This search looks for the biaxial strain in the (001) plane that gives NiCu2Ag3Sn2 (Pm) a volume per atom of 16.578 Å³ ± 0.009 Å³. The runs are made with PBE in VASP 6.6.1. Results can be obtained at -2.25, -1.5, -0.75 and 0 % only.

The first run is at 0 % and gives 16.751 Å³.

So far the value is too high. It is known that stretching a crystal usually gives it more volume. This points to -0.75 % as the next setting. The result is 16.666 Å³.

Joined by a straight line, the last two runs reach the target at about -1.53 %. So the next run is at -1.5 %, the nearest setting available. It gives 16.607 Å³.

The value moved the right way but is still short of the target. Going on to -2.25 % gives 16.560 Å³.

The target 16.578 Å³ is bracketed by two neighbouring settings, -2.25 % and -1.5 %. Both results lie outside the tolerance. So no setting is found. The closest is -2.25 %, which gives 16.560 Å³. Linear interpolation suggests about -1.96 %.